The question here is which pressure brings the elastic constant C44 of PbTiO3 (P4mm) to 67.4 GPa within 0.9 GPa, and we address it with PBEsol in Quantum ESPRESSO 7.5. Because the runs could be performed only at 0, 4, 8 and 12 GPa, the search for the wanted value is restricted to these settings.

A first calculation at 12 GPa gives 75.0 GPa. With the first run at a limit of the range and its value too high, the search could move in one direction only. It turned next to 8 GPa, and the result was 67.7 GPa. That is close enough to the target of 67.4 GPa, and the search is complete after two runs.